For GaInBP3 (P3m1), the strain along [0001] under uniaxial stress was sought at which the lattice thermal conductivity at 300 K equalled 6.18 W/(m K) to within 0.10 W/(m K). All runs used PBEsol in VASP 6.6.1. Runs were possible only at -3, -2, -1 and 0 %.

The starting point was 0 %. The result was 8.55 W/(m K). The initial setting was at one end of the range, and the result was too high. All remaining candidates lay on one side of it. The next run used −1 % and gave 7.87 W/(m K). A linear estimate from the last two results put the target at about −3.5 %. The run was made at −3 %, the closest setting, and gave 6.11 W/(m K). The tolerance was met, and the search ended here.